### Tuning the formation energy of Cd2Pb3Te5 (C2/m) by varying the share of Te replaced by Se

The task is to find the share of Te replaced by Se that gives Cd2Pb3Te5 (C2/m) a formation energy of -0.48 eV/atom within 0.01 eV/atom. Each run is an r2SCAN calculation in VASP. The set of possible settings is fixed: 0, 20, 60, 80 and 100 %.

Starting at 0 %, the result is -0.45 eV/atom. The first result, taken at the outermost setting, exceeded the target. The search can only move one way from there, so 20 % followed, giving -0.48 eV/atom. That meets the target within the tolerance, and the search ends there.